This search varies the biaxial strain in the (100) plane for ZrSi2GeO8 (P2/m). The target strain normal to the plane is −1.509 %, within 0.200 %. Each run is a calculation with PET-OMat-S in UPET. Only the settings -2, -1, +1 and +2 % can be computed.

The first run, at +1 %, gives −1.033 %. The value is too high. We know that a crystal that is stretched in a plane usually gets thinner across it. So we move to +2 %. The result is −2.000 %. Between +1 % and +2 % there is no further setting. The target −1.509 % lies between their results. Neither is within the tolerance. We report +1 % as the closest, with −1.033 %. A straight line through the two results gives about +1.5 %.